Which of 10 crystals that contain magnesium reaches an electronic permittivity of 3.180, within 0.100? Candidates are calculated one after another with LDA in Quantum ESPRESSO. Earlier calculations provide the following minimum direct gaps for the candidates.

| candidate | structure | minimum direct gap (eV) |
|---|---|---|
| MgGeN2 | I-42d | 2.83 |
| MgSe | zinc blende | 2.54 |
| MgF2 | rutile | 7.06 |
| MgSe | rock salt | 2.59 |
| MgBe2P2 | P-3m1 | 2.73 |
| MgSnO3 | R-3 | 3.08 |
| MgSiO3 | R-3 | 6.53 |
| MgO | rock salt | 5.04 |
| MgC2 | rutile | 2.65 |
| Mg2SiGeO6 | R3 | 5.10 |

Earlier results for crystals that contain magnesium show that those with a larger minimum direct gap mostly have a lower electronic permittivity. This guides the choice of the next candidate. Candidate one, Mg2SiGeO6, yields 3.403. To bring the value down, MgSiO3 (minimum direct gap 6.53 eV, so larger) is tried: 3.178. The result lies within the tolerance, so the search stops at this crystal.